Which of the crystals of space group I-42m has the wanted minimum direct gap?

Using PBEsol in VASP 6.6.1, we calculate the minimum direct gap of 11 crystals of space group I-42m one at a time until one comes to 3.51 eV, within 0.10 eV.

Before starting, we gather the volumes per atom of the candidates from earlier calculations, as shown in the table below.

| candidate | volume per atom (Å³) |
|---|---|
| CaLi2SiO4 | 10.200 |
| BaSrZr2O6 | 14.219 |
| Zn2InAgSe4 | 24.745 |
| Zr3HfS8 | 20.075 |
| Li2CdSnSe4 | 25.592 |
| SrTi2PbO6 | 11.934 |
| BaCaZr2O6 | 13.740 |
| SrCaTi2O6 | 11.445 |
| MgGa2Se4 | 24.694 |
| Hf3TiO8 | 10.656 |
| NaLaGe2O6 | 10.656 |

For crystals of space group I-42m, earlier results suggest that the minimum direct gap is mostly smaller where the volume per atom is larger. We let this guide the search.

For the first candidate, Li2CdSnSe4, the calculation gives 1.17 eV. That is too low, so next comes a crystal with a smaller volume per atom: BaSrZr2O6, whose volume per atom is 14.219 Å³. It gives 3.52 eV. This crystal meets the target of 3.51 eV within the tolerance, which ends the search after two runs.